## Searching crystals that contain niobium for a given transverse speed of sound

A crystal is sought among 10 crystals that contain niobium whose transverse speed of sound lies within 0.1 km/s of 4.6 km/s. The candidates are calculated in turn with MACE-MPA-0, run in MACE 0.3.16. The following table gives the known mean atomic mass of every candidate.

| candidate | structure | mean atomic mass (u) |
|---|---|---|
| Ta2Nb4C3 | C2/m | 85.5 |
| NbNiSi | half-Heusler | 59.9 |
| NbCr2N3 | Immm | 39.8 |
| LaYTaNbO8 | P2 | 52.5 |
| LiTaNbAgO6 | R3 | 48.5 |
| TiNbAl2Co2Pt2 | Pmmm | 87.8 |
| NbGeO4 | Cmmm | 38.3 |
| NaLiNb2O6 | Cmmm | 31.2 |
| ZrTaNb4N6 | P3m1 | 60.7 |
| NbO2 | P4_2/mnm | 41.6 |

For crystals that contain niobium, earlier results suggest that a higher mean atomic mass usually comes with a lower transverse speed of sound, so the choice follows that trend.

First, ZrTaNb4N6 is calculated, with a transverse speed of sound of 4.2 km/s. The value is too low. Moving to a lower mean atomic mass, we calculate LiTaNbAgO6, whose mean atomic mass is 48.5 u, and obtain 2.7 km/s. The result for LiTaNbAgO6 does not follow the rule of thumb, since it is further from the target. The mean atomic mass is only part of the picture, and the search goes on. Since the value falls short of the target, we turn to a crystal with a lower mean atomic mass, NaLiNb2O6 (31.2 u). Its result is 4.6 km/s. NaLiNb2O6 meets the target with 4.6 km/s, after three runs.